Setting the biaxial strain in the (0001) plane to obtain a given volume per atom for MgZnTe2 (P3m1)

Using CHGNet 0.3.0 in the chgnet package, we determine the biaxial strain in the (0001) plane at which MgZnTe2 (P3m1) attains a volume per atom of 32.029 Å³, to within 0.040 Å³. We compute this quantity only at -1.6, -0.8, 0, +0.8 and +1.6 %.

A first calculation at 0 % gives 31.865 Å³.

So far the value is too low. The known trend that stretching a crystal usually gives it more volume points toward +0.8 %, and the run there produces 32.052 Å³. This meets the target: +0.8 % gives 32.052 Å³.